The workflow varies the biaxial strain in its plane for BN (single layer). It stops when the calculated minimum direct gap is within 0.010 eV of 4.438 eV. All runs use PBE in GPAW. Calculations are restricted to the settings 0, +1, +2 and +3 %.

The first run is at 0 %. It gives 4.667 eV. An extreme setting was used first. Its result is too high. This leaves the settings on one side only. The workflow selects +2 % from them and obtains 4.513 eV. A linear estimate from the last two runs puts the target near +3.0 %. The closest setting that can be used is +3 %. It gives 4.437 eV. This value lies within the tolerance. The search is complete after three runs.

Each run of the workflow has one row in the table below. The rows keep the order of the runs.

| strain (%) | minimum direct gap (eV) |
|---|---|
| 0 | 4.667 |
| 2 | 4.513 |
| 3 | 4.437 |